The task is to locate the strain along [1-100] under uniaxial stress for which the volume per atom of SnS2 (R-3m) equals 23.601 Å³, with a tolerance of 0.030 Å³. All runs use rev-vdW-DF2 in Quantum ESPRESSO. Runs can be carried out at -2.4, -1.2, 0, +1.2 and +2.4 %, and at no other settings.

Starting at 0 %, the calculation returns 23.477 Å³.

It is known that stretching a crystal usually gives it more volume. With the current value too low, the search therefore continues at +1.2 %, where the result is 23.603 Å³.

The result is close enough to the target value of 23.601 Å³, so the search ends after two runs.

From interpolation between the runs, a value of exactly 23.601 Å³ is expected at about +1.18 %.